## Finding the biaxial strain in the (100) plane that gives CrFeSiGe (P2_1) a chosen mean nearest-neighbour distance

We seek the biaxial strain in the (100) plane at which CrFeSiGe (P2_1) has a mean nearest-neighbour distance of 2.316 Å, to within 0.001 Å, and we use PBEsol in VASP to find it. We can run the calculation only at -0.5, 0, +0.5 and +1 %.

We start the search at 0 %, which gives 2.312 Å.

So far the value is too low. Given that stretching a crystal usually moves its atoms apart, the search turns to +0.5 %, where the calculation yields 2.316 Å.

This meets the target 2.316 Å within the tolerance and ends the search after two runs.